The share of Ta replaced by Nb is sought at which the volume per atom of Ta2O5 (Pbam) comes to 17.951 Å³, within 0.009 Å³. The volume per atom is calculated with PBE in VASP 6.6.1. Runs can be made only at 0, 25, 50, 75 and 100 %.

At 100 %, the first run gives 17.758 Å³. The starting setting was at one end of the range, and it fell short. Hence only settings on the opposite side are left, and 75 % is tried next, giving 17.801 Å³. Continuing in the same direction, to 50 %: 17.848 Å³. Right direction, too short. Next run at 25 %: 17.897 Å³. Since the last step did not go far enough, the next run is further on, at 0 %. Result: 17.946 Å³. The result lies within the tolerance around the target 17.951 Å³. The search stops after five runs.